## Finding the pressure for a target density in NbC (rock salt)

At which pressure does the density of NbC (rock salt) reach 7.802 g/cm³, within 0.008 g/cm³? We answer this with RPBE calculations in VASP. Runs are only possible at the settings 0, 1.5, 3 and 6 GPa.

Starting at 0 GPa, the result is 7.643 g/cm³. So far the result is too low. It is known that pressure raises the density, so 3 GPa is the next setting to try. It gives 7.721 g/cm³.

From a linear estimate the target lies at about 6.1 GPa. Running at the nearest setting, 6 GPa, yields 7.797 g/cm³. That meets the target of 7.802 g/cm³: at 6 GPa, the result is 7.797 g/cm³, after three runs.